Using PBE in VASP, I look for the biaxial strain in the (100) plane at which the density of WSnO5 (Pmc2_1) equals 4.917 g/cm³, within 0.020 g/cm³. I can only run the calculations at -1.6, -0.8, 0, +0.8 and +1.6 %, so the answer must be picked from these settings.

I start at 0 % and get 5.010 g/cm³. The value so far is too high. Since stretching a crystal usually lowers its density, I know which side to search on, and I try +1.6 % next. It gives 4.854 g/cm³. I fit a straight line to the last two runs and read off about +0.95 %. The run at +0.8 %, the nearest available setting, gives 4.931 g/cm³. Close enough: the search finishes here, after three runs in total.

All runs from this section appear in the table below, in the same order as I made them.

```
strain (%)	density (g/cm³)
0	5.010
1.6	4.854
0.8	4.931
```